Selecting from crystals that contain aluminium by Debye temperature

For 10 crystals that contain aluminium, PET-OMat-S calculations in UPET determine the Debye temperature one crystal at a time until one matches 472.44 K within 7.00 K. Each candidate comes with a known mean atomic mass, listed below.

| candidate | structure | mean atomic mass (u) |
|---|---|---|
| AlInCdO4 | R3m | 45.46 |
| Al4Sb3As | P3m1 | 68.52 |
| AlInP2 | P3m1 | 50.94 |
| TiV3Al2C2 | P3m1 | 34.83 |
| Al3Ni2Ag | P2/m | 51.03 |
| AlGaS3 | R3c | 38.58 |
| Al5As2P3 | R3m | 37.77 |
| Nb3AlCuMo3 | Pmm2 | 82.14 |
| Al2Ga3Sb3N2 | Cm | 65.64 |
| Al5NiRu | R3m | 42.10 |

For crystals that contain aluminium, earlier results link a higher mean atomic mass to a lower Debye temperature in most cases, and the choice of the next candidate follows this trend.

The search begins with Al5NiRu, which gives 386.63 K.

Since the value is too low, we move to a lower mean atomic mass and calculate TiV3Al2C2 (34.83 u), which yields 712.44 K.

The last two results, joined by a straight line, point to a mean atomic mass of about 40.19 u. Of the candidates left, AlGaS3 lies closest with 38.58 u. It gives 414.41 K.

A linear estimate from the last two results places the target near a mean atomic mass of 37.85 u. The closest remaining candidate is Al5As2P3, at 37.77 u, which yields 461.40 K.

The search ends without a match. The results so far and the rule that guides the search indicate that the wanted crystal should have a mean atomic mass between 34.83 u and 37.77 u, but no untried candidate falls in that range. The closest result is that of Al5As2P3, at 461.40 K.